Using PBE in VASP, we searched for the share of S replaced by Se giving a mean nearest-neighbour distance of 2.4117 Å for MnPtS4 (single layer), to within 0.0070 Å. The available runs covered 0, 25, 50, 75 and 100 % and no other settings.

At 25 %, the first result was 2.3841 Å.

Too low, with no direction known from one run: the next run was at 0 % and gave 2.3610 Å.

From a straight line through the last two points, the target lay at about 55 %. The run at 50 %, the nearest setting, gave 2.4164 Å.

This met the target of 2.4117 Å within the tolerance after three runs in total.